In this example, the share of Sn replaced by Ge is sought at which the lattice parameter b of Si5Sn3 (Pm) reaches 4.172 Å, within 0.010 Å. The question is answered by calculations with PBE in GPAW. The choice of settings is limited, since a run can be set up only at 0, 33.3, 66.7 and 100 %.

To begin with, a calculation is made at 33.3 %. It gives 4.094 Å.

So far the value is too low. One run is not enough to show which way to go, so the calculation is repeated at 66.7 %, giving 4.021 Å.

The value has moved away from the target. The setting is therefore changed in the other direction, to 0 %, where 4.176 Å is obtained.

This is within the tolerance, so the search is complete.